### ZrTiSn2O6 (P4mm): adjusting the pressure to reach a given minimum direct gap

In this exercise we ask at which pressure the minimum direct gap of ZrTiSn2O6 (P4mm) reaches 2.324 eV, within 0.010 eV. We answer the question with MS2 calculations in VASP. Before these calculations, all structures were relaxed with a different method, PBE. For this task, the runs have been set up at 0, 2, 4 and 8 GPa and at no other settings.

The first calculation, at 0 GPa, yields 2.357 eV. Since the first run already sat at an end of the range and came out too high, the search can only move the other way. 4 GPa gives 2.266 eV.

If we draw a straight line through the two most recent results, it meets the target near 1.5 GPa. We therefore run at 2 GPa, the closest setting we can use, and get 2.304 eV. Although the target of 2.324 eV lies between the results for 0 GPa and 2 GPa, which are neighbours among the available settings, neither result is close enough to count. The best we can report is 2 GPa, giving 2.304 eV. Interpolating linearly between the two results suggests that the target would be reached at about 1.2 GPa.